Calculations with PBEsol in the unnamed code seek the pressure at which the change in volume per atom of AlIr (CsCl type) equals -0.8 %, within 0.1 %. Calculations are available only at 2, 4, 6 and 8 GPa.

The search starts at 4 GPa. This gives -1.6 %.

This falls short of the target. A second run is needed to find the direction. At 2 GPa, the value is -0.8 %.

This is close enough to the target. The search took two runs in all.